**Dependence of the minimum direct gap of MgSiN2 (Pna2_1) on biaxial strain in the (010) plane**

At which biaxial strain in the (010) plane does MgSiN2 (Pna2_1) reach a minimum direct gap of 4.33 eV, within 0.01 eV? This is determined by calculations with PBE in VASP 6.6.1. The permitted settings are -0.5, 0, +0.5 and +1 %. No other values can be requested.

Starting value: 4.40 eV at 0 %. Since the result exceeds the target and one run cannot show the trend, +0.5 % is tried next. Result: 4.34 eV. This is within the tolerance, and the search ends.